# Progress on finding the pressure that gives W2MoSi6 (C222) the wanted lattice parameter c

The question for this part of the work was at what pressure the lattice parameter c of W2MoSi6 (C222) comes to 6.556 Å, within 0.006 Å. We answered it with PBEsol calculations in VASP. Our runs are restricted to 0, 4, 8, 12 and 16 GPa, which means any answer must come from among these points.

Our starting point was 0 GPa, where the calculation gave 6.593 Å. The value obtained so far was too high, and since pressure usually shortens the lattice parameters, the search moved to 4 GPa, which gave 6.559 Å. The result matches the target of 6.556 Å within the tolerance, and with two runs made the search was finished.